This search looked for the biaxial strain in the (001) plane that gave AlGa3As2P2 (Pm) a density of 4.24 g/cm³, within 0.01 g/cm³. The density was calculated with PBE, using VASP 6.6.1. Calculations could be done only for the settings -1.6, -0.8, 0, +0.8 and +1.6 %, and no values between or beyond these were available.

The first setting tried was +0.8 %, and the result was 4.14 g/cm³. At this point the value was too low. From physics, stretching a crystal usually lowers its density. Following this, −0.8 % was run next and gave 4.24 g/cm³. At −0.8 % the value was 4.24 g/cm³, which met the target. The search took two runs.